Which of 15 crystals that contain germanium has a density of 5.118 g/cm³ within 0.100 g/cm³ is determined by PBE calculations in the unnamed plane-wave code, one candidate at a time.

Each candidate's mean atomic mass is already available, as listed below.

```
candidate                  mean atomic mass (u)
Mg2GeN3 (Imm2)                            27.21
CaGeF4 (Immm)                             31.45
Ge2Sb2Se (P4/mmm)                         93.55
Al3RuGe2 (P4mm)                           54.55
Si2Ge3 (Imma)                             54.81
Ge2Sb2Te5 (Cm)                           114.09
SiGe2C2 (P4/mmm)                          39.47
SrGeO3 (cubic perovskite)                 41.65
Ge2As (antifluorite)                      73.39
Ge2P (R-3m)                               58.74
Zn2GeN3 (P6/mmm)                          40.90
Si2Ge3 (P6/mmm)                           54.81
Ti3Ge2 (Pm-3m)                            57.77
ZrNbGe2 (P6mm)                            82.35
Ge3SnTe4 (P4/mmm)                        105.88
```

Earlier results for crystals that contain germanium show that those with a higher mean atomic mass mostly have a higher density, which guides the choice. First, Ge2As is calculated: 5.332 g/cm³. Too high, so we move to a lower mean atomic mass: Ge2P, with 58.74 u, gives 5.140 g/cm³. The result meets the target of 5.118 g/cm³ within tolerance, and the search ends with this crystal after two runs.